This section describes how I searched for the thickness of a film with (11-20) faces at which the work function of NbN (WC type) equals 4.13 eV within 0.01 eV, with calculations at the PBE level in CP2K. Only 4.4, 5.9, 7.4 and 8.9 Å can be used as settings.

I started at 4.4 Å, which gives 3.88 eV. The value from the first run, taken at an end of the range, was too low. The settings left to try all lie on the same side of it. Of these, 5.9 Å is next, with a result of 4.06 eV. Since the last step did not go far enough, I moved on to 7.4 Å and obtained 4.10 eV. The change was in the right direction but too small. Going further, to 8.9 Å, gives 4.12 eV. This meets the target: at 8.9 Å, the value is 4.12 eV.